The question is which of 8 crystals of three elements has an effective electron mass of 0.270 mₑ. A tolerance of 0.030 mₑ is allowed. Each candidate is calculated one at a time with optB88-vdW in CP2K. The crystal structures were relaxed beforehand with PBEsol.

The band gap of every candidate is known from earlier calculations. It is shown below.

| candidate | structure | band gap (eV) |
|---|---|---|
| ZrHfO4 | Pc | 3.827 |
| ZrHf3O8 | I-42m | 4.578 |
| ZrSnS4 | Imma | 0.319 |
| Al3PN2 | Cmc2_1 | 2.625 |
| LiInCl2 | P4/mmm | 1.652 |
| Zr3HfO8 | I-42m | 4.258 |
| Sc2AlN3 | I4/mmm | 0.301 |
| Y3TaO7 | C222_1 | 3.593 |

Earlier results for crystals of three elements show a pattern. Those with a larger band gap mostly have a larger effective electron mass. This guides the choice.

1. The first candidate is Zr3HfO8. Its effective electron mass comes out as 0.816 mₑ.
2. The result lies above the target. So we move to a smaller band gap. Al3PN2, with 2.625 eV, gives 0.387 mₑ.
3. This is too high. So a crystal with a smaller band gap comes next. That is LiInCl2, with a band gap of 1.652 eV. It gives 0.404 mₑ.
4. LiInCl2 did not behave as expected. Its value moved away from the target. The band gap alone does not decide the result. We continue. Because the result was too high, the search turned to a smaller band gap. ZrSnS4, with a band gap of 0.319 eV, gave 0.280 mₑ.

This crystal meets the target of 0.270 mₑ. The search stops here.